Our aim is a volume per atom of 10.897 Å³ for SiGe2CN4O2 (P1), within 0.020 Å³. The setting to vary is the biaxial strain in the (001) plane, and each run is a PBEsol calculation in Quantum ESPRESSO 7.5. Runs can be done at -3, -2, -1 and 0 %, but not at any setting in between or beyond.

A first calculation at 0 % yields 11.042 Å³.

The value we have is too high, and we know that stretching a crystal usually gives it more volume. That points us to -2 %. This run gives 10.723 Å³.

From a straight line through the two latest results, the target should be reached at about -0.9 %. Running at -1 %, the nearest option, gives 10.884 Å³.

That falls close enough to 10.897 Å³, and the search is done.